For FeAs2 (Pnnm), the pressure is sought at which the lattice parameter b comes to 5.739 Å within 0.009 Å. The runs use PBEsol in VASP. Calculations are available only at the following settings: 0, 5, 10 and 20 GPa.

Starting at 10 GPa, the value comes out as 5.813 Å. It is known that pressure usually shortens the lattice parameters. As the value is too high, the search moves to 20 GPa and obtains 5.735 Å. The value falls inside the tolerance around the target, 5.739 Å, and the search ends.